## Target volume per atom for Fe3CoPt4 (C2/m): search over strain along [001] under uniaxial stress

For Fe3CoPt4 (C2/m), the strain along [001] under uniaxial stress is varied until the volume per atom comes to 13.93 Å³ within 0.01 Å³. Runs use VASP with PBE. Runs are possible only at -0.5, 0, +0.5 and +1 %.

Run 1 at 0 %: 13.90 Å³. So far the value is too low. Given that stretching a crystal usually gives it more volume, +0.5 % is run next and produces 13.93 Å³. That is close enough to 13.93 Å³, and no further runs are made.